Searching crystals of space group I4/mmm for a given mean nearest-neighbour distance

Which of 16 crystals of space group I4/mmm has a mean nearest-neighbour distance of 3.31 Å, within 0.03 Å? I worked through them one at a time with PBE+D3(BJ) calculations in the unnamed plane-wave code.

These are the candidates and their mean atomic mass, which I already had.

| candidate | mean atomic mass (u) |
|---|---|
| AlPd5I2 | 102 |
| Sr2CdFe2Sb2O8 | 51 |
| Sr2CaCu2As2O8 | 41 |
| TiF4 | 25 |
| Ca2CuBr2O2 | 48 |
| MoN | 55 |
| CaSe2 | 66 |
| Sr2CaFe2Sb2O8 | 47 |
| Sr2CaCu2Sb2O8 | 48 |
| PbF4 | 57 |
| Sr2ZnFe2Sb2O8 | 48 |
| CdBi2 | 177 |
| HfTiV2Zn12 | 70 |
| MgSe2 | 61 |
| BaSe2 | 98 |
| Sr3Fe2Br2O5 | 51 |

In earlier results for crystals of space group I4/mmm, the ones with a higher mean atomic mass mostly had a larger mean nearest-neighbour distance, which is what I used here.

1. The first candidate is Sr2CaCu2As2O8, and its mean nearest-neighbour distance comes out as 2.05 Å.
2. That is too low. The next candidate has a higher mean atomic mass. It is CdBi2, at 177 u, and it gives 3.31 Å.

So this crystal is the answer, after two runs.